Suppose we need the minimum direct gap of BaSrO4 (Cmmm) to be 5.512 eV, within 0.005 eV. Calculations with RS-DDH in the unnamed code tell us which biaxial strain in the (100) plane achieves this. These calculations start from structures previously relaxed with r2SCAN. Calculations are available only at the following settings: -1, -0.5, 0, +0.5 and +1 %.

Starting at 0 %, the result is 5.479 eV. Being below the target, this result calls for a second run to find the trend. At −0.5 % we obtain 5.450 eV.

Following a straight line through the previous two results leads to about +0.57 %, so the next run is at +0.5 %. It gives 5.491 eV. From a linear estimate based on the last two runs, the target should be reached near +1.01 %. The closest setting we can use is +1 %, and it yields 5.514 eV. This is within the tolerance, so the search ends here after four runs.